Finding the biaxial strain in the (001) plane that gives Si2GeSn (P-4m2) a chosen strain normal to the plane

The question is this. At what biaxial strain in the (001) plane does the strain normal to the plane of Si2GeSn (P-4m2) reach 1.552 %, within 0.200 %? We answer it with MS2 calculations in GPAW. The available settings are -2, -1, +1 and +2 %. No others can be run.

To begin, we take +1 %. This yields -0.809 %.

The result so far is too low. Physics gives a guide here: a crystal that is stretched in a plane usually gets thinner across it. Following it, we choose -1 % and obtain 0.795 %.

A linear estimate from the last two points puts the target near -1.9 %. We run at -2 %, the closest setting on offer, and get 1.589 %.

This is within the tolerance, so the search ends.